Mean nearest-neighbour distance of GaAlAs2 (Cm) as a function of share of As replaced by P

Calculations with GFN1-xTB in tblite were used to find the share of As replaced by P giving GaAlAs2 (Cm) a mean nearest-neighbour distance of 2.4023 Å, within 0.0003 Å. Only the settings 0, 33.3, 50 and 83.3 % were available for the runs.

The search began at 50 %, which gave 2.4031 Å. The value was too high. With only one run, the direction was unknown, so a second run followed at 83.3 %, giving 2.4024 Å. The result fell within the tolerance, and no further runs were needed.